The biaxial strain in the (001) plane at which the volume per atom of Mg3ZnO4 (Cmmm) reaches 9.72 Å³, within 0.02 Å³, was determined by calculations with rigid-ion Morse in LAMMPS. Runs can only be carried out at the following settings: -1.2, 0, +1.2 and +2.4 %.

The first run, at 0 %, gave 9.41 Å³. It is known that stretching a crystal usually gives it more volume. With the current value too low, the search was therefore moved to +1.2 %, where 9.56 Å³ was found.

A straight line through the last two results gives about +2.5 % for the target. The nearest available setting is +2.4 %, which gave 9.72 Å³. The target of 9.72 Å³ is met within the tolerance, so no further runs were needed.